At which biaxial strain in its plane does the electron affinity of WMoTe4 (single layer) come to 3.79 eV, give or take 0.01 eV? We answer this with PBEsol runs in VASP 6.6.1. The available settings are limited to 0, +0.5, +1 and +2 %, and the answer must be sought among these.

At +2 % the first run comes out at 3.92 eV. Since the first run already used an extreme setting and its value was too high, the search can only move one way. +0.5 % is next and gives 3.73 eV. A straight line through the last two runs hits the target at about +0.97 %. The nearest available setting is +1 %, which gives 3.79 eV. This falls within the tolerance of the target, and the search ends after three runs.